# Finding the strain along [11-20] under uniaxial stress that gives W2Te3Se (P3m1) the desired volume per atom

This section follows a search for the strain along [11-20] under uniaxial stress that brings the volume per atom of W2Te3Se (P3m1) to 24.120 Å³, with a tolerance of 0.040 Å³, based on rev-vdW-DF2 runs in Quantum ESPRESSO. Runs are available at -2.4, -1.2, 0, +1.2 and +2.4 % and at no other settings, which means the setting in question can only be one of these.

The search begins at -2.4 %, where the result is 23.942 Å³. It is known that stretching a crystal usually gives it more volume. With the current value too low, this pointed the search toward -1.2 %, and the run there gave 24.129 Å³. That is close enough to 24.120 Å³ to fall within the tolerance, and no further runs were needed. Interpolated between the runs, the setting for exactly 24.120 Å³ comes to about -1.26 %.